**Picking one of the films that contain silicon by its electron affinity**

Which of 11 films that contain silicon has an electron affinity of 3.56 eV, within 0.02 eV? To find out, we calculate the electron affinity for one candidate after another with AM05 in SIESTA 5.4.2. The crystal structures used here had been relaxed beforehand with PBEsol.

From previous calculations we already know the band gap of each candidate. These values are listed here.

```
candidate       crystal structure              film  band gap (eV)
CdSiCS(11-20)                P3m1             6.7 Å           0.96
SiSn(010)                      Cm   8.4 Å, H-capped           1.04
SiGeSn2(11-20)                R3m   8.5 Å, H-capped           0.82
Si3N4(0001)                P6_3/m             7.3 Å           1.79
Si2Sn(101)               I4_1/amd   8.0 Å, H-capped           0.77
Si3Ge2C(11-20)               P3m1             3.6 Å           0.53
SiC(110)              zinc blende  15.4 Å, H-capped           1.55
SiGe(001)                    C2/m  13.4 Å, H-capped           0.99
Lu2Si2O7(110)                C2/m            15.9 Å           4.25
Si3Ge2(001)                  C2/m  10.6 Å, H-capped           1.27
SnGeSiC(11-20)               P3m1             3.7 Å           0.75
```

To pick candidates, we rely on what earlier results for films that contain silicon show: those with a larger band gap mostly have a smaller electron affinity. A first calculation for Si3Ge2(001) gives an electron affinity of 3.46 eV. Because the result is too low, we choose SiGe(001) next, whose band gap of 0.99 eV is smaller. Its value is 3.56 eV. This crystal meets the tolerance, and the search closes after two runs.